Our question: at what strain along [100] under uniaxial stress does the Fermi velocity of Hf2Au (I4/mmm) reach 5.085 ×10⁵ m/s, within 0.010 ×10⁵ m/s? We answer it with PBEsol calculations in VASP. We can only run the calculation at a fixed set of settings. These are -2.25, -1.5, -0.75 and 0 %.

We start at 0 %. The result is 4.940 ×10⁵ m/s.
The first run sat at the edge of the available settings. Its result was too low, so every remaining candidate lies on one side. We try -0.75 % and get 5.017 ×10⁵ m/s.
A linear estimate gives about -1.41 %. We pick -1.5 %, the closest available setting. The run gives 5.089 ×10⁵ m/s.
The result lies within the tolerance. The search is over after three runs.